Ga3As2P (Cc): steering its density with the biaxial strain in the (010) plane

At which biaxial strain in the (010) plane does the density of Ga3As2P (Cc) reach 4.91 g/cm³, to within 0.01 g/cm³? Calculations with PBEsol in VASP 6.6.1 answer the question. The available runs cover 0, +0.75, +1.5 and +2.25 % and nothing in between.

The first run, at 0 %, gives 4.96 g/cm³. So far the result is too high, and stretching a crystal usually lowers its density. That points the search toward +1.5 %, where the value becomes 4.85 g/cm³. Drawing a straight line through the last two points puts the target near +0.68 %. The closest setting we can use is +0.75 %, and it yields 4.91 g/cm³. The value meets the target of 4.91 g/cm³ within the tolerance. The search is complete after three runs.

Listed below, in order of execution, are the runs that the text has just walked through.

| strain (%) | density (g/cm³) |
|---|---|
| 0 | 4.96 |
| 1.5 | 4.85 |
| 0.75 | 4.91 |